Calculations at the RPBE level with SIESTA were used to find the pressure for which the mean nearest-neighbour distance of K2CuBiBr6 (Fm-3m) equals 2.9223 Å to within 0.0060 Å. Only the settings 0, 1, 2 and 4 GPa could be sampled in the calculations.

A first run at 0 GPa gave 2.9621 Å. The value obtained so far was too high. Since pressure usually brings the atoms closer together, the search moved to 2 GPa, which gave 2.8872 Å. A linear estimate from the previous two runs suggests 1.1 GPa. Accordingly, 1 GPa was chosen as the nearest available setting, yielding 2.9218 Å. Agreement within the tolerance was thereby reached after three runs, and the search was ended.

A complete list of the runs, given in the order of execution, is provided in the table below.

```
pressure (GPa)  mean nearest-neighbour distance (Å)
0                                            2.9621
2                                            2.8872
1                                            2.9218
```